## Finding among crystals of space group I4/mmm a crystal with a target minimum direct gap

We searched among 8 crystals of space group I4/mmm for one with a minimum direct gap of 0.891 eV, within 0.100 eV, calculating the minimum direct gap of one candidate at a time with vdW-DF-C09 in SIESTA. Earlier calculations had given the volume per atom for every candidate. These values are collected in the following table.

```
candidate  volume per atom (Å³)
CaGe4S5                    20.5
Sr2SiO4                    12.0
Sr2PbO4                    16.5
Sr2SnO4                    15.1
Sr2ZnN2                    18.4
Ba2SnO4                    16.6
Ba2PbO4                    17.9
Pb5Te4S                    32.5
```

For crystals of space group I4/mmm, earlier results indicated that a larger volume per atom mostly went with a smaller minimum direct gap. We used this to choose among the candidates.

The first candidate was Ba2SnO4, whose minimum direct gap came out as 2.669 eV. Being too high, the result led to the choice of Sr2ZnN2, a crystal with a larger volume per atom of 18.4 Å³, which yielded 0.691 eV. According to a straight line through the two latest points, the target corresponded to a volume per atom near 18.2 Å³. We chose Ba2PbO4, whose volume per atom of 17.9 Å³ came closest, and obtained 1.427 eV. After three runs, the search was stopped. The results gathered and the guiding rule placed the volume per atom of the wanted crystal between 17.9 Å³ and 18.4 Å³, but no remaining candidate had a value there. Of the crystals computed, Sr2ZnN2 came closest, with 0.691 eV.